We ask at which biaxial strain in the (0001) plane the band gap of SiO2 (P3_121) reaches 6.341 eV, within 0.010 eV, and answer with r2SCAN calculations in Quantum ESPRESSO. We take the crystal structures as relaxed with PBE and do not relax them again. Runs are available at -2, -1, 0, +1 and +2 % and at no other setting.

Our first run uses +2 % and returns 6.102 eV. The opening run at the edge of the range returns a value below the target. That leaves settings on one side only, and 0 % comes next, with a result of 6.234 eV.

A straight line through the two latest points meets the target near -1.6 %. At -2 %, the closest available setting, we obtain 6.346 eV. This falls inside the tolerance, and no further run is needed.

We collect all runs in the following table, in the order in which they are made.

| strain (%) | band gap (eV) |
|---|---|
| 2 | 6.102 |
| 0 | 6.234 |
| -2 | 6.346 |